For Ta2C (CdI2 type), the question is which pressure yields a lattice parameter a of 3.070 Å, within 0.001 Å. The answer is sought through PBEsol calculations performed with VASP 6.6.1. The runs were restricted to 0, 2.5, 5 and 7.5 GPa, and no other settings can be evaluated.

A first calculation is made at 0 GPa, with the result 3.097 Å. At this stage the result is too high. It is known that pressure usually shortens the lattice parameters. The search therefore moves to 2.5 GPa, where the value is 3.088 Å. A linear estimate from the last two results places the target near 7.5 GPa. At 7.5 GPa, the closest setting available, the value is 3.070 Å. The target is thereby reached within the tolerance, which ends the search after a total of three runs.